# Locating a crystal with a specified degree of spin polarisation near the Fermi level among crystals that contain niobium

The question was which of 8 crystals that contain niobium had a degree of spin polarisation near the Fermi level of 74.0 %, within 3.0 %. The degree of spin polarisation near the Fermi level was calculated for one candidate at a time with AM05 in SIESTA. Before these calculations, the structures had been relaxed using PBEsol. The search made use of the mean atomic mass, known for every candidate, as listed in the following table.

| candidate | structure | mean atomic mass (u) |
|---|---|---|
| NbCo4W | F-43m | 85.4 |
| NbMnSn2 | P2_1 | 96.3 |
| TiNbO4 | I-4m2 | 34.1 |
| NbCrO4 | I-4m2 | 34.8 |
| ZrNbVN3 | Imm2 | 46.2 |
| Nb2CoCu | P4/mmm | 77.1 |
| NbMnSi2 | P2_1 | 51.0 |
| NbMnO4 | I-4m2 | 35.3 |

Earlier results for crystals that contain niobium showed that those with a higher mean atomic mass mostly had a lower degree of spin polarisation near the Fermi level, and this guided the choice of candidates. The first candidate was NbMnSn2, whose degree of spin polarisation near the Fermi level came out as 3.7 %. Since the result was too low, the next candidate was chosen with a lower mean atomic mass. This was NbMnO4 (35.3 u), which gave 73.2 %. This was the crystal that had been sought, and the search ended there.